I want to find the pressure at which HfTiN2 (P4/mmm) has a Fermi velocity of 7.74 ×10⁵ m/s, within 0.01 ×10⁵ m/s. For this, I run SCAN calculations in VASP. My calculations are restricted to the settings 0, 2, 4 and 6 GPa, so I cannot evaluate any value in between.

My first calculation is at 2 GPa, with a result of 7.80 ×10⁵ m/s. The value is too high, but I do not yet know the direction. At 4 GPa, I obtain 7.87 ×10⁵ m/s. A straight line through the last two runs reaches the target at about 0.3 GPa. The nearest available setting is 0 GPa, which gives 7.74 ×10⁵ m/s. With this the target is met, and I close the search after three runs.